For TaMoS4 (P-6m2), the share of S replaced by As giving a distance to the site's neighbours of 2.616 Å, with a tolerance of 0.010 Å, was searched for. The calculations were carried out at the PBE+D3(BJ) level using GPAW. The accessible settings are restricted to 0, 2.78, 6.25 and 25 %, and no runs are possible at any other value.

The first run, at 25 %, gave 2.782 Å. A value above the target was obtained in the first run, which used a setting at one end of the range. The search is therefore continued on the one remaining side, with 6.25 %. The result is 2.639 Å. A linear estimate from the two most recent runs gives about 3.2 %. Since 2.78 % is the nearest available setting, it was used. The result was 2.612 Å. This lies within the tolerance, and the search is ended.